### Share of Si replaced by Ge and the volume per atom of PdSi (P2_13)

Target: a volume per atom of 15.302 Å³ (within 0.070 Å³) for PdSi (P2_13). The share of Si replaced by Ge is varied and each setting is calculated with PET-OMAD-S in UPET. Calculations are available only at 0, 25, 75 and 100 %.

At 0 %, the starting point, the result is 13.914 Å³. Because the first run, at the end of the range, gave too low a value, all remaining candidates lie on one side. The next is 75 %, with a result of 14.993 Å³. A linear estimate through the last two points gives about 96 %, so the next run is at 100 %. It yields 15.284 Å³. This value is close enough to 15.302 Å³, so no further runs are needed. Total: three runs.